### Finding the right effective electron mass among crystals of space group C222

Among 14 crystals of space group C222, one was sought with an effective electron mass of 0.49 mₑ, within 0.03 mₑ. The r2SCAN calculations, run in VASP, took one candidate at a time. Below are the candidates together with their band gap, as found in earlier calculations.

```
candidate    band gap (eV)
ZrSi2O6              5.588
Y2Sc5InN8            0.891
Ga4B2SbAsP4          0.381
Zr2HfSnO8            4.688
ZnBe2Cl6             5.517
In6AsP5              0.866
In6SbAsP4            0.467
Al4GaInAs6           1.715
Sc4GeSnTe8           0.464
Hf2GeO6              4.952
Al2GaN3              3.827
Ga6SbAsP4            1.145
ZnBe2Br6             4.255
ZnBe2F6              6.648
```

Earlier results for crystals of space group C222 showed that those with a larger band gap mostly had a larger effective electron mass, and this guided the choice.

The first candidate was Y2Sc5InN8, with an effective electron mass of 0.30 mₑ. The value was too low, pointing to a larger band gap. The next candidate, Al4GaInAs6 with 1.715 eV, gave 0.12 mₑ. Al4GaInAs6 went against the rule of thumb and moved the result away from the target. Other factors besides the band gap were at work, and the search continued. Since the value was below the target, Zr2HfSnO8 was tried next, with a larger band gap of 4.688 eV. The result was 1.03 mₑ. With the result too high, the next pick was Al2GaN3, whose band gap was smaller at 3.827 eV. It gave 0.30 mₑ. Fitting a straight line to the two latest results gave a band gap of about 4.051 eV. The nearest remaining candidate, ZnBe2Br6 with 4.255 eV, yielded 0.47 mₑ. This crystal met the target, and the search ended there.